This memo reports a search among 12 crystals of space group Cmmm that contain platinum for one with a maximum atomic spin moment of 1.9 μB, to within 0.1 μB. Candidates are calculated one after another with PBEsol using FLEUR. From earlier calculations, the density of states near the Fermi level of each candidate is:

| candidate | DOS within 0.2 eV of the Fermi level (states/eV per atom) |
|---|---|
| Mn3Ni2Pt | 0.7 |
| Mn2NiPt | 0.6 |
| FeNi2Pt | 1.1 |
| CoNiPt2 | 1.2 |
| Mn3Zn4Pt | 0.7 |
| CoNi2Pt | 1.4 |
| Fe2NiPt | 0.6 |
| Fe2PdPt | 0.6 |
| Fe3Ni2Pt | 0.6 |
| Fe2CoPt | 0.9 |
| Co2NiPt | 1.1 |
| Fe4Co5Pt | 0.9 |

As earlier results for crystals of space group Cmmm that contain platinum show, a higher density of states near the Fermi level usually means a smaller maximum atomic spin moment. Candidates are chosen with this in mind.

First up is Mn3Ni2Pt, at 3.5 μB. Too high. Moving to a higher density of states near the Fermi level, the next candidate is CoNi2Pt (1.4 states/eV per atom), which gives 1.9 μB. The crystal meets the requirement, so no further candidates are checked. Total: two runs.